This section determines the biaxial strain in the (001) plane at which Al3SbAs2 (I-4m2) attains an in-plane stress of -2.050 GPa, with a tolerance of 0.200 GPa. All runs use PBE in VASP. The settings open to calculation are -2, -1, +1 and +2 %.

The search starts at +1 %, where the value is 0.886 GPa.

At this stage the value is too high. Because more stretching needs more tensile stress, the search moves to -2 %. The result is -2.075 GPa.

This meets the target of -2.050 GPa within the tolerance. The search stops after two runs.